**Adjusting biaxial strain in the (10-10) plane in TaNbCN (R3m) until the strain normal to the plane matches the target**

Using PET-OMat-S in UPET 0.3.1, I vary the biaxial strain in the (10-10) plane until the strain normal to the plane of TaNbCN (R3m) is -1.454 % to within 0.200 %. I can only run the calculations at -2, -1, +1 and +2 %.

Run 1 at +1 %: -0.793 %. So far the result is too high. I know that a crystal that is stretched in a plane usually gets thinner across it, so the next setting to try was +2 %. It gave -1.504 %. Good enough: the result is within tolerance, and I made two runs in total. Exactly -1.454 % would come at about +1.93 %, interpolating between runs.